Search over strain along [1-100] under uniaxial stress for a given minimum direct gap of CdCl2 (R-3m)

For CdCl2 (R-3m), the strain along [1-100] under uniaxial stress is varied until the minimum direct gap is within 0.003 eV of 4.535 eV. The runs use LAK in VASP. Geometries come from a prior relaxation with PBE+D3(BJ). The available settings are limited to -1.5, -0.75, 0, +0.75 and +1.5 %.

The search begins at 0 %, which gives 4.505 eV. A second run at −0.75 % is needed to establish the direction, since the first value is too low. It gives 4.535 eV. This is within the tolerance, and the search ends here.